# Biaxial strain in the (001) plane required for a target minimum optical phonon frequency in CuAu (P4/mmm)

Calculations with r2SCAN in the unnamed plane-wave code determine the biaxial strain in the (001) plane at which the minimum optical phonon frequency of CuAu (P4/mmm) comes to 136.4 cm⁻¹, within 0.3 cm⁻¹. The available settings are limited to -1, -0.5, 0, +0.5 and +1 %.

The run at -1 % comes first and gives 132.1 cm⁻¹. An end-of-range setting was used first. Its value was too low, and only one direction was left open. The next run, at -0.5 %, gave 134.1 cm⁻¹. A straight line through the last two runs reaches the target at about +0.08 %. The nearest available setting, 0 %, gives 135.7 cm⁻¹. Continuing in the same direction, the next run at +0.5 % gives 137.3 cm⁻¹. Settings 0 % and +0.5 % are next to each other and their results enclose the target of 136.4 cm⁻¹. Neither is close enough. The closer of the two is 0 %, at 135.7 cm⁻¹. On a straight line between them, the target lies near +0.22 %.